## Search among crystals that contain silicon for a target minimum direct gap

Which of 9 crystals that contain silicon has a minimum direct gap of 0.44 eV, within 0.09 eV? Candidates were calculated one at a time with PBE in the unnamed plane-wave code.

Earlier calculations had already given the mean nearest-neighbour distance of every candidate. These values are listed below.

| candidate | structure | mean nearest-neighbour distance (Å) |
|---|---|---|
| SiGe | Pmma | 2.42 |
| Hf2Si3C5 | P3m1 | 1.97 |
| SiO2 | I4/mmm | 1.62 |
| SiGeO4 | P2_1/c | 1.80 |
| In4SiGe3O14 | R-3m | 1.94 |
| Si2SnC3 | Cm | 1.93 |
| ZrSi2Ge2SnN8 | Pm | 1.83 |
| Si3Ge2 | Imm2 | 2.40 |
| K2ZnSiSe4 | I-4 | 2.59 |

The choice was guided by earlier results for crystals that contain silicon, in which a larger mean nearest-neighbour distance mostly went with a smaller minimum direct gap. ZrSi2Ge2SnN8 came first and gave a minimum direct gap of 1.85 eV. Too high, so the search moved to a larger mean nearest-neighbour distance, choosing Hf2Si3C5 at 1.97 Å. It gave 1.17 eV. This was too high, so a crystal with a larger mean nearest-neighbour distance came next: Si3Ge2, whose mean nearest-neighbour distance was 2.40 Å. It gave 0.42 eV. Si3Ge2 gave 0.42 eV, which met the target. In all, three runs were made.